## Finding the strain along [1-100] under uniaxial stress that sets the mean nearest-neighbour distance of CrMo3N4 (P-3m1)

For CrMo3N4 (P-3m1), the strain along [1-100] under uniaxial stress is changed until the mean nearest-neighbour distance is 2.0972 Å, within 0.0006 Å. All runs are done with PBEsol in the unnamed code. Only the values -1.6, -0.8, 0, +0.8 and +1.6 % can be sampled in the calculations.

The search begins at +1.6 %, which gives 2.1087 Å. The last value was too high. It is known that stretching a crystal usually moves its atoms apart. This points to 0 % as the next setting. The run gave 2.1059 Å. The step went the right way. Going further, to -0.8 %, gives 2.1016 Å. A straight line through the last two runs reaches the target at about -1.62 %. The nearest available setting is -1.6 %, which gives 2.0971 Å. This is within the tolerance of the target. The search ends here.